**Reaching a target in-plane stress in GaInAsP (R3m) by varying the biaxial strain in the (0001) plane**

This study searches for the biaxial strain in the (0001) plane that brings the in-plane stress of GaInAsP (R3m) to 0.6 GPa, to within 0.1 GPa, using PET-OMat-S calculations in UPET. Runs can be performed at -1, -0.5, +0.5 and +1 %, and at no settings in between.

At +1 %, the first calculation gives a value of 1.3 GPa.

At this point the result is too high. It is known that more stretching needs more tensile stress. This points the search toward +0.5 %, where the value is 0.7 GPa.

Since this falls within the tolerance, the search is finished.